### Searching crystals that contain tantalum for a wanted maximum zone-centre phonon frequency without LO shift

The question is which of 9 crystals that contain tantalum has a maximum zone-centre phonon frequency without LO shift of 269 cm⁻¹, within 20 cm⁻¹. It is answered by calculating the maximum zone-centre phonon frequency without LO shift of the candidates one by one, with PBE in VASP 6.6.1.

The volume per atom of each candidate is known from earlier calculations and is listed in the following table.

```
candidate          volume per atom (Å³)
Ta2ZnSi (Pmmm)                   15.857
ZrTaGe2 (R-3m)                   19.280
Li2TaNbO6 (Amm2)                 14.368
Ba2YTaO6 (Fm-3m)                 15.501
YTaO4 (Cmmm)                     13.529
Cs2TaNbS6 (Fm-3m)                24.033
TaAl (P4/mmm)                    16.817
Ta2O5 (Cmmm)                     14.146
TaSiC2 (P-4m2)                   12.511
```

In earlier results for crystals that contain tantalum, crystals with a larger volume per atom mostly showed a lower maximum zone-centre phonon frequency without LO shift. Candidates are therefore picked with this trend in mind.

The calculation is first made for Li2TaNbO6, giving 861 cm⁻¹. A larger volume per atom should bring the value down, so ZrTaGe2 is chosen, with 19.280 Å³. Its result is 243 cm⁻¹. The result lies below the target. For this reason TaAl is taken next, as its volume per atom is smaller (16.817 Å³). A value of 296 cm⁻¹ is obtained. The search ends without a match. From the results obtained so far and the rule used to guide the search, the wanted crystal is expected to have a volume per atom between 16.817 Å³ and 19.280 Å³, but none of the untried candidates falls in that range. The closest result, 243 cm⁻¹, was obtained for ZrTaGe2.